For PdPtSi (Amm2), the biaxial strain in the (001) plane is sought at which the density equals 12.766 g/cm³ to within 0.010 g/cm³. The density is calculated with PBEsol using VASP. Calculations could be carried out only at the following settings: -0.8, 0, +0.8 and +1.6 %.

The series began at 0 %, with a result of 12.898 g/cm³. Given that stretching a crystal usually lowers its density, a value that is too high indicates on which side the next setting should lie. Accordingly, +1.6 % was chosen and gave 12.762 g/cm³. The target is thus met within the tolerance, and the search concludes. Exactly 12.766 g/cm³ would correspond to approximately +1.553 %, by interpolation between the runs.